Search over share of As replaced by P for a target density in AlAs (zinc blende)

Calculations with PET-OMAD-S in UPET determine at which share of As replaced by P the density of AlAs (zinc blende) comes to 3.685 g/cm³ within 0.070 g/cm³. The available settings are limited to 0, 25, 50, 75 and 100 %.

Our starting point is 25 %, with a result of 3.393 g/cm³. Since one run alone does not reveal the direction and the value is too low, we try 0 % next and obtain 3.695 g/cm³. The search therefore ends after two runs, since the result falls within the tolerance.